We sought, among 13 crystals of space group I-4m2 that contain selenium, one with a band gap of 1.5 eV, within 0.1 eV. The band gap was calculated for one candidate at a time, using HSE06 in VASP 6.6.1. Values of the formation energy from earlier calculations are available for all candidates and are collected in the table below.

| candidate | formation energy (eV/atom) |
|---|---|
| Be4CdSe3S2 | −0.915 |
| In2AgAsSe2 | −0.486 |
| Mg4CdSe3S2 | −1.326 |
| Mg3Hg2Se5 | −0.967 |
| In2CuSbSe2 | −0.423 |
| Al2AgAsSe2 | −0.706 |
| Zn4CdSe3S2 | −0.854 |
| ZnBeTeSe | −0.663 |
| ZnCd4Te4Se | −0.613 |
| Sc2AgAsSe2 | −1.147 |
| In2CuAsSe2 | −0.514 |
| In2CuBiSe2 | −0.346 |
| Cd3Hg2SeS4 | −0.546 |

For crystals of space group I-4m2 that contain selenium, earlier results indicate that the band gap is mostly smaller where the formation energy is higher. This served as a guide in the search.

Starting with Al2AgAsSe2, we obtain a band gap of 1.9 eV.

Next, ZnCd4Te4Se was chosen for its higher formation energy of −0.613 eV/atom, since the previous value was too high. It yields 1.5 eV.

The search among crystals stopped here, with the sought crystal identified after two runs.